Finding the biaxial strain in the (0001) plane that gives AlBPN (P3m1) a target volume per atom

For AlBPN (P3m1), I searched for the biaxial strain in the (0001) plane that brings the volume per atom to 11.64 Å³ ± 0.02 Å³. All runs used PET-MAD-S 1.6 in UPET 0.3.1. Calculations can be carried out at 0, +0.8, +1.6 and +2.4 % and at no other setting.

At 0 %, the first result was 11.48 Å³. The last value was too low. Because stretching a crystal usually gives it more volume, I chose +1.6 % for the next run, and it gave 11.80 Å³. A straight line through the last two runs reaches the target at about +0.80 %. The nearest available setting is +0.8 %, which gave 11.64 Å³. The result lies within the tolerance of the target, so no further runs are needed.

The following table gives each run I performed, in the order in which it was done.

```
strain (%)  volume per atom (Å³)
0                          11.48
1.6                        11.80
0.8                        11.64
```